# Search over biaxial strain in the (010) plane for a chosen in-plane stress of Ta2GeTe (Imm2)

Aim of these runs: find the biaxial strain in the (010) plane at which the in-plane stress of Ta2GeTe (Imm2) comes to -3.5 GPa within 0.7 GPa. Method: PBE, program: CP2K 2026.2. Runs are possible at -3, -1.5, +1.5 and +3 % only, so I have to work with those points.

I start at +1.5 %, which gives 3.1 GPa. More stretching needs more tensile stress. With the current value too high, that points me to -3 %, and the run there gives -7.0 GPa. Drawing a straight line through the last two results, I expect the target near -1.4 %. I run the closest setting, -1.5 %, and get -3.4 GPa. This is close enough to -3.5 GPa, and the search ends.